We look for a crystal with an elastic constant C33 of 164.7 GPa, give or take 20.0 GPa, among 11 crystals that contain indium. The elastic constant C33 is computed for one candidate after another, with PET-OMat-S in UPET 0.3.1.

We already have the mean nearest-neighbour distance for all candidates from earlier calculations. Here they are:

```
candidate            mean nearest-neighbour distance (Å)
InPd4 (P-6m2)                                     2.7719
Mg5In3 (P3m1)                                     3.1514
ScAl2InN4 (R-3m)                                  2.1395
GaIn6SbAs6 (R3m)                                  2.6539
MnIn2Ni (P4/mmm)                                  2.7596
AlGa2In2Sb5 (I-4m2)                               2.7412
Al6InN7 (R-3m)                                    2.0662
ScInCo6N2 (P4/mmm)                                2.0793
Sc2AlInN4 (R-3m)                                  2.2100
InAgS2 (R-3m)                                     2.7066
InBPN (R3m)                                       1.8201
```

For crystals that contain indium, earlier calculations suggest that the mean nearest-neighbour distance and the elastic constant C33 tend to move in opposite directions: a larger mean nearest-neighbour distance mostly means a lower elastic constant C33. That guides which candidate to try. Our first calculation is for ScAl2InN4 and gives 446.4 GPa. The result is too high, so the next mean nearest-neighbour distance should be larger. InPd4 has 2.7719 Å. It gives 229.1 GPa. Being too high, this points towards a larger mean nearest-neighbour distance. The candidate Mg5In3, with a mean nearest-neighbour distance of 3.1514 Å, gives 61.9 GPa. We are closing this search with no hit. Judging by the results so far and the rule we searched by, the mean nearest-neighbour distance of the wanted crystal should lie between 2.7719 Å and 3.1514 Å. None of the untried candidates has a mean nearest-neighbour distance in that interval. The closest was InPd4, with 229.1 GPa.